# Share of Se replaced by S and the lattice parameter a of ThSeO (P4/nmm)

We seek the share of Se replaced by S at which ThSeO (P4/nmm) has a lattice parameter a of 3.969 Å, within 0.003 Å. The answer comes from PBEsol calculations in VASP. We can compute results at 0, 25, 50, 75 and 100 %, and at no other setting.

The search begins at 75 %, with a result of 3.954 Å.

The result falls short of the target. We need a second point to find the direction. At 50 % we get 3.967 Å.

The value falls within the tolerance. The search took two runs in all.